**Crystals of space group C2/m: picking a crystal by its mean nearest-neighbour distance**

The search covers 12 crystals of space group C2/m. The goal is a mean nearest-neighbour distance of 2.09 Å within 0.02 Å, calculated for each candidate in turn with PET-OMAD-S in UPET. The table gives the mean atomic mass, already known, for every candidate.

\begin{tabular}{lr}
\hline
candidate & mean atomic mass (u) \\
\hline
Ta3NbC4 & 85 \\
Sb2AsS2 & 77 \\
VPO5 & 23 \\
InCdS2Br & 74 \\
CdSn2O3 & 66 \\
Si2Ge & 43 \\
Ti5NbN6 & 35 \\
GeSn3Se2S6 & 65 \\
AlGaInN3 & 42 \\
Zn4TeSe2S & 72 \\
LaSc6InN8 & 40 \\
HfMoN2 & 76 \\
\hline
\end{tabular}

Among crystals of space group C2/m, those with a higher mean atomic mass mostly have a larger mean nearest-neighbour distance in earlier results, and this guides our choice.

The first candidate is CdSn2O3, and its mean nearest-neighbour distance comes out as 2.17 Å.

Too high, so you choose GeSn3Se2S6, whose mean atomic mass is lower at 65 u. The calculation gives 2.52 Å.

The rule of thumb fails for GeSn3Se2S6, whose result lies further from the target. Other factors besides the mean atomic mass matter, and the search continues. Since the value exceeds the target, LaSc6InN8 comes next, with a lower mean atomic mass of 40 u. It gives 2.21 Å.

A linear estimate from the last two results points to a mean atomic mass near 30 u. The closest remaining candidate is Ti5NbN6 (35 u), which yields 2.10 Å.

That matches the target of 2.09 Å, and the search ends after four runs.